The aim is to find, among 12 crystals of three elements, one with a minimum direct gap of 0.842 eV (tolerance 0.200 eV). Each candidate is calculated in turn with PBEsol in SIESTA.

Below are the formation energies of the candidates, as found in earlier calculations.

\begin{tabular}{lrr}
\hline
candidate & structure & formation energy (eV/atom) \\
\hline
Al5Sb4As & R3m & -0.16 \\
LuAuO2 & P6\_3/mmc & -2.26 \\
NaLi2Bi & Heusler & -0.53 \\
Ba2Hf7O16 & R-3 & -3.61 \\
LiAgTe & half-Heusler & -0.50 \\
SnSe2O6 & Pa-3 & -0.86 \\
VCoSi & half-Heusler & -0.59 \\
Mg4TeSe3 & Pm-3m & -1.17 \\
Pb5TeS4 & I-4m2 & -0.30 \\
B5Sb4As & R3m & 0.33 \\
NaLi2F3 & I4/mmm & -2.95 \\
SnSiO4 & Pmn2\_1 & -2.03 \\
\hline
\end{tabular}

Following earlier results for crystals of three elements, in which a higher formation energy mostly came with a smaller minimum direct gap, the choice is made accordingly. The search begins with Ba2Hf7O16, at 4.280 eV. Too high. Next is Mg4TeSe3, with the higher formation energy of -1.17 eV/atom, giving 1.231 eV. The last two results, joined by a straight line, suggest a formation energy of roughly -0.86 eV/atom. The remaining candidate nearest to it, SnSe2O6 at -0.86 eV/atom, yields 2.494 eV. With SnSe2O6, the value went the wrong way, which shows that the formation energy is not the only factor. We go on. Since the value is too high, we pick B5Sb4As with its higher formation energy (0.33 eV/atom) and obtain 0.891 eV. The target, 0.842 eV, is met within tolerance, so the search ends with this crystal after four runs.